What biaxial strain in its plane gives ZrS2 (single layer) the electron affinity we are after

The aim here is to find the biaxial strain in its plane at which ZrS2 (single layer) has an electron affinity of 5.50 eV, give or take 0.01 eV, using calculations with LDA in GPAW 26.7.0. The calculations can only be run at a fixed set of settings, however: -1.5, -0.75, 0, +0.75 and +1.5 %.

A first calculation at 0 % comes out at 5.53 eV.

So far the value is too high, and with a single run there is no telling which direction helps. At -0.75 %, the second run gives 5.57 eV.

A straight line through the last two runs reaches the target at about +0.56 %. The nearest available setting is +0.75 %, which gives 5.50 eV.

This falls within the tolerance of the target, and the search ends after three runs.